## The share of Pt replaced by Ir at which Pt (fcc) reaches a given transverse speed of sound

At what share of Pt replaced by Ir does the transverse speed of sound of Pt (fcc) come to 1.931 km/s, within 0.100 km/s? This is answered by calculations with PBEsol, carried out in Quantum ESPRESSO. Calculations exist at 0, 25, 50, 75 and 100 %. Settings in between were not run.

At 50 %, the first calculation gives 2.530 km/s. That is too high, but one result alone does not tell which way to move. So the next run is at 25 %, which gives 2.244 km/s.

Since the last step did not go far enough, 0 % is tried next, and it gives 1.757 km/s. Between the neighbouring settings 0 % and 25 %, the result passes through the target of 1.931 km/s. Neither of the two results is within the tolerance, however, so no setting is accepted. The closest result comes from 0 % and is 1.757 km/s. A linear estimate places the target at about 9 %.